Suppose we need the maximum zone-centre phonon frequency without LO shift of Si3As4 (P31c) to be 452.8 cm⁻¹, to within 0.9 cm⁻¹. At which biaxial strain in the (0001) plane does that happen? Calculations with PET-MAD-S 1.6+D3(BJ) in UPET can tell us. In this tutorial, the only settings we can run are -3.6, -2.4, -1.2 and 0 %.

Our first try is at 0 %, and it gives 435.4 cm⁻¹. Because we started at an extreme setting and the result was too low, there is only one direction left to go. Next comes -2.4 %, which gives 447.9 cm⁻¹. From the last two runs, a linear estimate puts the target at roughly -3.3 %. We take -3.6 %, the nearest available setting, and obtain 453.2 cm⁻¹. Here the search is complete: -3.6 % gives 453.2 cm⁻¹, which meets the target. In total, three runs were needed.